The question is at which pressure the effective hole mass of K3ICl2 (P-6m2) reaches 0.728 mₑ, within 0.010 mₑ. This is answered by calculations with LDA in VASP. Runs can only be performed at the following settings: 0, 2, 4, 6 and 8 GPa.

Starting at 0 GPa, the result is 0.946 mₑ. A result that is too high at the edge of the range leaves only one direction open. Accordingly, 4 GPa was chosen next, giving 0.781 mₑ.

From a straight line through the two most recent results, the target should be met near 5.3 GPa. The run was made at 6 GPa, the nearest possible setting, giving 0.730 mₑ. That lies within the tolerance, and no further runs were needed.